## Adjusting biaxial strain in the (001) plane to obtain a given strain normal to the plane for La2C3 (I-43d)

At which biaxial strain in the (001) plane does the strain normal to the plane of La2C3 (I-43d) reach -0.44 %, within 0.10 %? Calculations with PBE in the unnamed plane-wave code are used to answer this. Calculations are available at -1.6, -0.8, +0.8 and +1.6 % and at no other settings.

We begin at +1.6 %, where the calculation yields -0.98 %.

It is known that a crystal that is stretched in a plane usually gets thinner across it. Given a value that is too low, the search turns to +0.8 %, where the result is -0.50 %.

With this result inside the tolerance, the search stops here, having taken two runs.